This search targets a density of 8.73 g/cm³, within 0.01 g/cm³, for LuBi2ClO4 (P4/mmm), varying the biaxial strain in the (001) plane. All runs use PBE in VASP. Runs can be performed at -1.5, -1, -0.5 and 0 %, and at no other setting.

The first run, at −1 %, gives 8.67 g/cm³.

It is known that stretching a crystal usually lowers its density. As the value was too low, the search moved to −1.5 %, and the result was 8.73 g/cm³. The result agrees with the target of 8.73 g/cm³ within the tolerance, so no further runs were made.